**The change in volume per atom of bismuth-doped crystals that contain sulfur and the search for a wanted value**

The question here is which of 15 bismuth-doped crystals that contain sulfur has a change in volume per atom of 6.3 %, within 0.1 %. The change in volume per atom is calculated with PBEsol in VASP 6.6.1, for one candidate at a time.

The table below gives the distance to the site's neighbours of every candidate, taken from earlier calculations.

```
candidate     crystal structure                                                                 defect  mean distance to neighbours (Å)
Zn2TeS                     P3m1                                             Bi-doped, cell of 32 atoms                           2.6109
Hg4SeS3                   P-43m                                             Bi-doped, cell of 32 atoms                           2.7799
Cd2HgTe2S                  P3m1                                             Bi-doped, cell of 24 atoms                           2.8128
GeSnS4                      I-4                                             Bi-doped, cell of 30 atoms                           2.5985
Sn4TeS7                     R3m                                             Bi-doped, cell of 24 atoms                           2.7769
Y2Se2S                    P-6m2     Bi-doped, −1% biaxial strain in the (0001) plane, cell of 35 atoms                           2.8390
ZnCdCu4Sn2S8              P-42m                                             Bi-doped, cell of 32 atoms                           2.6219
Co2CuS4                  spinel                                             Bi-doped, cell of 28 atoms                           2.5532
SrAgSF                   P4/nmm                                             Bi-doped, cell of 32 atoms                           2.6719
Mg2HgSeS2                  P3m1                                             Bi-doped, cell of 24 atoms                           2.7841
Mg6SeSO4                  P-3m1                                             Bi-doped, cell of 48 atoms                           2.7025
Zn3Cd3Se2S4                P3m1                                             Bi-doped, cell of 36 atoms                           2.7906
Pb4Se3S                   Pm-3m                                             Bi-doped, cell of 32 atoms                           2.9742
HgS                      P6_3mc  Bi-doped, +0.75% biaxial strain in the (0001) plane, cell of 32 atoms                           2.7823
Zn3Cd3SeS5                 P3m1                                             Bi-doped, cell of 36 atoms                           2.7794
```

Earlier results for bismuth-doped crystals that contain sulfur show that those with a larger distance to the site's neighbours mostly have a smaller change in volume per atom. This guides the choice among the candidates.

1. The search starts with Bi-doped HgS, and the result is 2.1 %.
2. Since the result falls short of the target, we turn to a smaller distance to the site's neighbours and take Bi-doped Co2CuS4, with 2.5532 Å, which gives 6.3 %.

That agrees with 6.3 % within the tolerance, so this crystal is the one we were looking for.